Screening crystals of four elements for a chosen maximum zone-centre phonon frequency without LO shift

The task is to find which of 13 crystals of four elements has a maximum zone-centre phonon frequency without LO shift of 723 cm⁻¹, within 100 cm⁻¹. The maximum zone-centre phonon frequency without LO shift is calculated for one candidate at a time, with rVV10 in the unnamed plane-wave code. Earlier calculations give the volume per atom for every candidate. They are listed below.

```
candidate,structure,volume per atom (Å³)
MnFePBr,Pmm2,18.60
PH13C16O2,P-1,9.43
Sb4Te4SeS,P2/m,31.58
GeBi2Sb2Te7,P-3m1,33.96
RbKAl2F8,Cmmm,13.58
GaAsP2Se6,R3,26.17
HfSiSnC,R3m,17.87
ScPbPCl2,P-6m2,34.22
In3GeSbSe7,P3m1,26.46
Sc3GeSbSe7,P3m1,25.40
Zr4Te3Se3S2,P3m1,27.24
H4CSN2,Pnma,10.55
SnBiSbTe4,R3m,34.77
```

The choice of candidates is guided by earlier results. For crystals of four elements, those with a larger volume per atom mostly have a lower maximum zone-centre phonon frequency without LO shift.

1. The search starts with GeBi2Sb2Te7. The result is 154 cm⁻¹.
2. Too low a value calls for a smaller volume per atom. The next candidate is Zr4Te3Se3S2, at 27.24 Å³. The result is 294 cm⁻¹.
3. This is below the target. The next crystal is Sc3GeSbSe7, whose volume per atom of 25.40 Å³ is smaller. It gives 267 cm⁻¹.
4. Sc3GeSbSe7 does not follow the rule of thumb. Its result lies further from the target. Clearly the volume per atom is not the whole story, and the search continues. Since the value is too low, the next candidate is MnFePBr, whose volume per atom is smaller (18.60 Å³). Result: 367 cm⁻¹.
5. The value is below the target. The next candidate should have a smaller volume per atom. HfSiSnC has 17.87 Å³, and it gives 700 cm⁻¹.

This is within the tolerance. This crystal is the one sought.